Nickel-doped crystals that contain sulfur: screening by change in volume per atom

Calculations with PBEsol in VASP 6.6.1 are made, one candidate after another, to find which of 8 nickel-doped crystals that contain sulfur reaches a change in volume per atom of −0.48 % within 0.03 %.

For each of the candidates, the distance to the site's neighbours is already known from previous calculations and is shown below.

| candidate | crystal structure | defect | mean distance to neighbours (Å) |
|---|---|---|---|
| Co9S8 | Fm-3m | Ni-doped, cell of 34 atoms | 2.34 |
| Cu2HgGeS4 | I-42m | Ni-doped, cell of 32 atoms | 2.20 |
| Na3AuS2 | R-3c | Ni-doped, cell of 24 atoms | 2.09 |
| LiCrS2 | C2/m | Ni-doped, cell of 32 atoms | 2.33 |
| BaFe2S4 | P6_322 | Ni-doped, cell of 28 atoms | 2.14 |
| CrCuS2 | R3m | Ni-doped, cell of 28 atoms | 2.22 |
| CuCSN | R3m | Ni-doped, cell of 32 atoms | 1.82 |
| InCuTeS | R3m | Ni-doped, cell of 28 atoms | 2.36 |

Within nickel-doped crystals that contain sulfur, earlier calculations show that a larger change in volume per atom mostly accompanies a larger distance to the site's neighbours. Candidates are chosen with this in mind. Starting with Ni-doped LiCrS2, one obtains a change in volume per atom of −0.44 %. A smaller distance to the site's neighbours is called for, as the last value was too high. For Ni-doped Cu2HgGeS4, with a distance to the site's neighbours of 2.20 Å, the calculation gives −0.47 %. This crystal therefore meets the requirement, and the search ends.